A hunt through crystals that contain magnesium for a target density

We are looking for a crystal with a density of 1.7 g/cm³, within 0.2 g/cm³, among 10 crystals that contain magnesium. The density of each candidate is calculated with LDA in VASP, one by one. What we already know is the mean atomic mass of each crystal:

```
candidate     structure  mean atomic mass (u)
La5Mg             P-62m                 119.8
Mg2NCl             R-3m                  24.5
Y3Mg              P-6m2                  72.8
Mg2Si      antifluorite                  25.6
Mg2Zn          P6_3/mmc                  38.0
MgO           NiAs type                  20.2
MgH2           fluorite                   8.8
MgZrF6            Fm-3m                  28.7
LiMg               Cmmm                  15.6
La3Mg             Fm-3m                 110.3
```

The choice is guided by a pattern seen earlier in crystals that contain magnesium. Those whose mean atomic mass is higher mostly have a higher density. First up is MgO, and its density is 3.7 g/cm³. That is too high, so the next pick has a lower mean atomic mass: MgH2, at 8.8 u. It gives 1.7 g/cm³. That matches the target of 1.7 g/cm³, so this crystal is the one the search was after.